Which of the films with (11-20) faces that contain oxygen has the wanted minimum direct gap

The question is which of 13 films with (11-20) faces that contain oxygen has a minimum direct gap of 1.308 eV, within 0.100 eV. The minimum direct gap is calculated with r2SCAN in VASP 6.6.1, one candidate at a time.

For each candidate the mean nearest-neighbour distance is already known from earlier calculations, and these values are collected in the following table.

| candidate | crystal structure | film | mean nearest-neighbour distance (Å) |
|---|---|---|---|
| KIO3(11-20) | R3m | 9.2 Å | 2.012 |
| MgO(11-20) | wurtzite | 9.9 Å | 1.932 |
| La2SO2(11-20) | P-3m1 | 8.0 Å | 2.423 |
| ScInO3(11-20) | R3c | 8.1 Å | 2.053 |
| YAlO3(11-20) | R-3c | 10.6 Å | 1.932 |
| GaSiO3(11-20) | P-31m | 9.4 Å | 1.759 |
| CdGeO3(11-20) | R-3c | 5.3 Å | 1.916 |
| BaMgC2O6(11-20) | R-3m | 10.1 Å | 1.499 |
| BaSrO2(11-20) | P-6m2 | 9.1 Å | 2.489 |
| MgZnO2(11-20) | P-6m2 | 5.2 Å | 1.962 |
| GaAgO2(11-20) | R-3m | 4.5 Å | 1.921 |
| KBrO3(11-20) | R3m | 11.9 Å | 1.890 |
| MgSiO3(11-20) | R3c | 7.3 Å | 1.722 |

The choice is guided by earlier results for films with (11-20) faces that contain oxygen, in which the minimum direct gap mostly falls as the mean nearest-neighbour distance rises.

1. The calculation for MgSiO3(11-20), the first candidate, yields a minimum direct gap of 4.380 eV.
2. As the result is too high, the search moves to a larger mean nearest-neighbour distance and takes La2SO2(11-20) (2.423 Å), which comes out at 3.056 eV.
3. That is too high, so a crystal with a larger mean nearest-neighbour distance is chosen next: BaSrO2(11-20), whose mean nearest-neighbour distance is 2.489 Å. It gives 1.303 eV.

This meets the target of 1.308 eV within the tolerance, so this crystal is the match, after three runs.